The task is to find the strain along [100] under uniaxial stress at which HfI2F2 (Cmmm) has a band gap of 1.440 eV, to within 0.008 eV. The calculations use PBE+D3(BJ) in GPAW 26.7.0. Only the following settings are available for runs: -0.8, 0, +0.8 and +1.6 %.

We begin at -0.8 % and obtain 1.373 eV. An initial calculation at the limit of the range gave a value below the target. Only settings in one direction are therefore left, and 0 % follows with 1.415 eV. Drawing a straight line through the last two results, we expect the target near +0.48 %. We run at +0.8 %, the closest setting available, and obtain 1.455 eV. The available settings 0 % and +0.8 % are neighbours, and the target of 1.440 eV lies between their results, yet neither result is within the tolerance. The closest of the two is +0.8 %, with 1.455 eV. A straight line between the two results reaches the target at about +0.50 %.